The aim is to find the biaxial strain in the (100) plane at which the density of ZrGe3O8 (C222) equals 5.18 g/cm³ to within 0.01 g/cm³. Calculations were performed with PET-OMat-S in UPET. Calculations are available only at -3, -2, -1 and 0 %.

The initial calculation at 0 % yields 5.13 g/cm³. It is known that stretching a crystal usually lowers its density. As the value so far is too low, the next run used -2 % and yielded 5.23 g/cm³.

Drawing a straight line through the last two points places the target at about -1.0 %. The run at -1 %, the nearest available setting, gives 5.18 g/cm³. With this result inside the tolerance, the search is complete. It required three runs.